Using LAK in VASP, we go through 10 crystals that contain potassium one at a time, looking for a mean nearest-neighbour distance of 3.37 Å within 0.05 Å.

We start from the known mean atomic mass of each candidate:

| candidate | structure | mean atomic mass (u) |
|---|---|---|
| KI | rock salt | 83 |
| RbKBr2 | P4/mmm | 71 |
| KSb2 | cubic Laves | 94 |
| KYHf2O6 | Amm2 | 58 |
| KCl | rock salt | 37 |
| KMgSb | P4/nmm | 62 |
| RbK2SbCl6 | Fm-3m | 50 |
| KBr | CsCl type | 60 |
| K2TaNbO6 | Amm2 | 45 |
| KAs2 | cubic Laves | 63 |

We can use a trend from earlier results. For crystals that contain potassium, the mean nearest-neighbour distance is mostly larger where the mean atomic mass is higher.

Our first calculation, for KI, gives 3.53 Å. Too high, so we move to a lower mean atomic mass and try RbKBr2 (71 u), which gives 3.37 Å. So RbKBr2 is our crystal, at 3.37 Å, found after two runs.